We want the strain along [100] under uniaxial stress at which the mean nearest-neighbour distance of GaAlAs2 (P-4m2) reaches 2.445 Å, within 0.001 Å, and we find it with GFN1-xTB calculations in tblite. The settings we can actually compute are -3, -1.5, 0, +1.5 and +3 %, and that is the full list.

We start at +1.5 % and get 2.442 Å. Right now we are too low. Here the physics helps: stretching a crystal usually moves its atoms apart. That points us to +3 %, which gives 2.445 Å. That is within the tolerance, so we stop here after two runs.